### Biaxial strain in the (010) plane as a control parameter for the density of TaFePb2O6 (Pmm2)

The question addressed here is the biaxial strain in the (010) plane needed for the density of TaFePb2O6 (Pmm2) to reach 9.137 g/cm³ within 0.020 g/cm³. It is answered by PET-OMat-S calculations run in UPET 0.3.1. Calculations are available only at -2, -1, 0, +1 and +2 %.

A first calculation at 0 % yields 9.251 g/cm³.

So far the value is too high. It is known that stretching a crystal usually lowers its density. The next run accordingly used +1 % and obtained 9.137 g/cm³. The result is close enough to 9.137 g/cm³ to lie within the tolerance, so the search stops here.